The task is to find which of 10 films that contain manganese has a maximum atomic spin moment of 3.89 μB, to within 0.01 μB. The maximum atomic spin moment is calculated for one candidate at a time with HSE06 in the unnamed plane-wave code. The crystal structures were relaxed beforehand with PBEsol. For each candidate, the density of states near the Fermi level from previous calculations is tabulated below.

```
candidate           crystal structure                     film  DOS within 0.2 eV of the Fermi level (states/eV per atom)
Mn5Al3Co10Si2(110)                  –  10 Å, Si at the surface                                                       0.36
Ba2TiMnSe6(10-10)               P-3m1                    6.0 Å                                                       0.18
MnAl(101)                      P4/mmm                   10.7 Å                                                       0.39
Mn3Ga(10-10)                 P6_3/mmc                   13.2 Å                                                       0.36
Mn2ZnO6(10-10)                  P-31m                   12.4 Å                                                       0.11
Mn2Al3B10(10-11)                    –  10 Å, Mn at the surface                                                       0.12
Mn5Al3Co10Sn2(110)                  –  10 Å, Sn at the surface                                                       0.27
Ti8Mn4C3O3(110)                     –   7 Å, Mn at the surface                                                       0.20
Mn4Fe4N(111)                        –   8 Å, Fe at the surface                                                       0.29
Mn5Zn2Al3Co10(110)                  –  10 Å, Zn at the surface                                                       0.37
```

In films that contain manganese, earlier calculations show the maximum atomic spin moment tending to be larger when the density of states near the Fermi level is higher. Candidates are chosen with this in mind. We began with Ba2TiMnSe6(10-10), which gives 3.62 μB. This is below the target, so a crystal with a higher density of states near the Fermi level was chosen next: Mn5Al3Co10Sn2(110), whose density of states near the Fermi level is 0.27 states/eV per atom. It gives 3.74 μB. Next comes Mn4Fe4N(111), chosen for its higher density of states near the Fermi level of 0.29 states/eV per atom because the last result was too low, and it yields 3.56 μB. Mn4Fe4N(111) went the wrong way, against the expected trend. Evidently the density of states near the Fermi level does not decide the matter alone. Next comes MnAl(101), chosen for its higher density of states near the Fermi level of 0.39 states/eV per atom because the last result was too low, and it yields 3.89 μB. This is the crystal sought, and the search ends after four runs.